At which biaxial strain in the (001) plane does the minimum direct gap of HfSnO4 (Cmmm) reach 1.736 eV, to within 0.010 eV? Calculations with PBEsol in SIESTA can answer that. The calculations can only be run at a fixed set of settings: 0, +0.8, +1.6 and +2.4 %.

The search opens at 0 %, with a result of 1.927 eV. With the first run at a limit of the range and its value too high, the remaining candidates all lie on one side. Trying +1.6 % next gives 1.797 eV.

By a linear estimate from the last two runs, the target lies near +2.35 %. The run at +2.4 %, the nearest setting available, gives 1.732 eV. That meets the target within the tolerance, so no further runs are needed.